### Selecting from films that contain caesium by surface energy

This search asks which of 11 films that contain caesium reaches a surface energy of 0.148 J/m², within 0.008 J/m². The surface energy is computed for a single candidate at each step, with MACE-MPA-0+D3(BJ) in MACE. Here is the mean nearest-neighbour distance of each candidate, as found in earlier calculations.

| candidate | crystal structure | film | mean nearest-neighbour distance (Å) |
|---|---|---|---|
| CsICl2(10-10) | R-3m | 5.4 Å | 2.807 |
| Cs2ScCoBr6(10-10) | P-3m1 | 13.1 Å | 2.850 |
| Cs2GeI6(111) | Fm-3m | 6.5 Å | 3.071 |
| CsCSN(100) | Pnma | 7.9 Å | 1.769 |
| Cs2CdF4(001) | I4/mmm | 14.9 Å | 2.488 |
| Cs3I2Br(100) | Cmmm | 12.6 Å | 3.798 |
| CsTlICl(110) | P4mm | 6.8 Å | 3.152 |
| Cs2Pt3Se2S2(110) | Fmm2 | 11.2 Å | 2.619 |
| CsLi2Cl3(110) | Cmcm | 14.6 Å | 2.507 |
| CsCuO(100) | Cmcm | 11.8 Å | 2.201 |
| CsNiCl3(11-20) | P6_3/mmc | 10.6 Å | 2.599 |

Earlier results for films that contain caesium show that those with a larger mean nearest-neighbour distance mostly have a lower surface energy. We use this to guide the choice.

1. The first candidate is Cs2ScCoBr6(10-10), with a surface energy of 0.192 J/m².
2. That is too high, so the next candidate should have a larger mean nearest-neighbour distance: Cs2GeI6(111), with 3.071 Å. It gives 0.150 J/m².

With this result within the tolerance, we have found our crystal after two runs in total.